I looked for a crystal with a linear thermal expansion coefficient at 300 K of 11 ×10⁻⁶/K, within 1 ×10⁻⁶/K, among 10 crystals of space group R-3m, working through them one at a time with PBEsol in Quantum ESPRESSO. The following table gives the shear modulus of all the candidates, as found in earlier calculations.

```
candidate  shear modulus (GPa)
KYTe2                    18.56
Hf2TiB6                 254.23
NaInSe2                  25.37
LiYSe2                   28.27
TiV2B6                  262.37
NaRhO2                   69.66
Zr2TaB6                 233.27
V2MoB6                  221.44
TiNb2B6                 242.93
TiTa2B6                 247.77
```

Earlier results for crystals of space group R-3m show that those with a higher shear modulus mostly have a smaller linear thermal expansion coefficient at 300 K, and I used this to guide the choice.

The first candidate was Hf2TiB6, with a linear thermal expansion coefficient at 300 K of 5 ×10⁻⁶/K.

The value fell short, so I went on to V2MoB6, whose shear modulus of 221.44 GPa is lower. It came out at 6 ×10⁻⁶/K.

On a straight line through the previous two points the target falls at a shear modulus of about 57.49 GPa. Taking the nearest candidate left, NaRhO2 (69.66 GPa), gave 11 ×10⁻⁶/K.

That matches 11 ×10⁻⁶/K, so this crystal is the one the search was after.